**Search for a target band gap among crystals that contain calcium**

Among 11 crystals that contain calcium, a crystal with a band gap of 2.9 eV, within 0.2 eV, was sought by calculating the band gap of one candidate after another with mBJ in VASP 6.6.1. The underlying structures are those obtained from an earlier relaxation with PBEsol.

For all candidates, the mean atomic mass is known beforehand, as shown below.

```
candidate           mean atomic mass (u)
CaMg2Sb2 (P-3m1)                    66.4
CaTiO3 (R-3)                        27.2
Ca4PdS6 (R-3c)                      41.7
CaMgO2 (R-3m)                       24.1
CaTiO3 (R3m)                        27.2
Ca3AsN (Pnma)                       41.8
Ca2ZrTiO6 (Amm2)                    31.5
CaSe (rock salt)                    59.5
CaAgP (P-62m)                       59.6
CaMgFeH6 (F-43m)                    14.0
Na3Ca2Cl7 (I4/mmm)                  33.1
```

In earlier results for crystals that contain calcium, the band gap mostly falls as the mean atomic mass rises, and this relation guided which candidate came next. Starting with CaMg2Sb2, the calculation gives a band gap of 1.2 eV. Too low a value calls for a lower mean atomic mass, so CaSe, with 59.5 u, follows and gives 2.8 eV. Its result meets the target of 2.9 eV within the tolerance, which identifies it as the crystal sought.